Searching among films that contain magnesium for a given ionisation energy

To find an ionisation energy of 6.12 eV, within 0.09 eV, among 13 films that contain magnesium, we calculate the ionisation energy of single candidates in turn, with PBE in Quantum ESPRESSO 7.5.

For each candidate, the table lists the band gap from earlier calculations.

| candidate | crystal structure | film | band gap (eV) |
|---|---|---|---|
| MgTi2O5(001) | Cmcm | 5.1 Å | 2.750 |
| MgH2(100) | rutile | 9.0 Å | 3.455 |
| Mg2ZnCdO4(11-20) | R3m | 4.7 Å | 1.198 |
| Mg3PN(100) | Pnma | 5.9 Å | 1.336 |
| Sr2MgB2O6(100) | C2/m | 4.0 Å | 2.544 |
| Mg2PCl(11-20) | P3m1 | 9.9 Å | 1.518 |
| MgSiN2(010) | Pna2_1 | 16.2 Å | 3.021 |
| Mg3ZnO4(010) | C2/m | 7.6 Å | 1.329 |
| MgO(110) | zinc blende | 4.9 Å | 2.470 |
| MgCdSe2(11-20) | P3m1 | 6.5 Å | 2.166 |
| CaMgSn2O6(0001) | – | 10 Å, Ca at the surface | 2.566 |
| MgZnSeS(11-20) | P3m1 | 8.1 Å | 2.587 |
| MgF2(001) | rutile | 6.2 Å | 6.184 |

For films that contain magnesium, earlier results suggest that band gap and ionisation energy mostly rise together. A candidate with a larger band gap is therefore likely to have a higher ionisation energy, and we choose accordingly.

The search opens with MgF2(001). Its ionisation energy is 8.33 eV. This is too high, so we turn to a crystal with a smaller band gap: MgSiN2(010), whose band gap is 3.021 eV. It gives 5.49 eV. A linear estimate from the last two results points to a band gap of about 3.723 eV. Of those left, MgH2(100) is nearest at 3.455 eV. It gives 6.10 eV. This value is within the tolerance, so this crystal is the one we wanted.